Locating a required band gap among crystals of space group Amm2 that contain selenium

With HSE06@PBE in GPAW, 11 crystals of space group Amm2 that contain selenium are calculated one at a time until a band gap within 0.10 eV of 1.73 eV is found. The structures used here come from an earlier relaxation carried out with PBE.

Already available for all candidates is the mean atomic mass, tabulated below.

\begin{tabular}{lr}
\hline
candidate & mean atomic mass (u) \\
\hline
Zn4SeS3 & 54.58 \\
KNa2Se3 & 53.67 \\
Cd4TeSe3 & 101.77 \\
Mg3ZnSeS3 & 39.18 \\
NaBSe2 & 47.94 \\
Cd2SeSO8 & 38.65 \\
Zn3CdSe4 & 78.05 \\
MgCd3Se4 & 84.68 \\
CaZn3Se4 & 69.01 \\
Sr2Zr2Se5O & 76.85 \\
MgZn3SeS3 & 49.45 \\
\hline
\end{tabular}

Earlier work on crystals of space group Amm2 that contain selenium shows that a higher mean atomic mass is mostly found together with a smaller band gap, and this is used to direct the search.

Candidate 1: Mg3ZnSeS3. Result: 3.37 eV.

This is too high, so a crystal with a higher mean atomic mass is taken next: CaZn3Se4, with 69.01 u. It gives 2.17 eV.

On a linear estimate the target corresponds to a mean atomic mass of about 79.95 u. Among those left, Zn3CdSe4 lies closest with 78.05 u. Its result is 1.76 eV.

The crystal sought has thus been found, and the search is complete.